Screening crystals with the Heusler structure that contain gold for a chosen Drude plasma energy

Out of 8 crystals with the Heusler structure that contain gold, we wanted the one whose Drude plasma energy is 8.936 eV, give or take 0.100 eV. Each candidate was calculated in turn with PBE, using VASP 6.6.1. We already have the volume per atom of each candidate from previous calculations. They are:

| candidate | volume per atom (Å³) |
|---|---|
| LuInAu2 | 20.83 |
| Y2CuAu | 22.36 |
| Zn2CuAu | 14.75 |
| CaInAu2 | 22.02 |
| YInAu2 | 21.46 |
| Zn2AgAu | 16.10 |
| Mg2AgAu | 18.14 |
| Cd2AgAu | 19.41 |

Earlier results for crystals with the Heusler structure that contain gold show that those with a larger volume per atom mostly have a lower Drude plasma energy. That gives a sensible way to choose which candidate to try. Starting with Cd2AgAu, the calculated Drude plasma energy is 8.486 eV. The result is below the target. I therefore moved to a crystal with a smaller volume per atom, namely Mg2AgAu (18.14 Å³), which gives 8.073 eV. The result for Mg2AgAu moved away from the target, against the rule of thumb, so the volume per atom is not all that counts. The search goes on. Since the value falls short, the next candidate is Zn2AgAu, whose volume per atom of 16.10 Å³ is smaller. The result is 8.955 eV. That does it: Zn2AgAu gives 8.955 eV, within range of 8.936 eV, after three runs in total.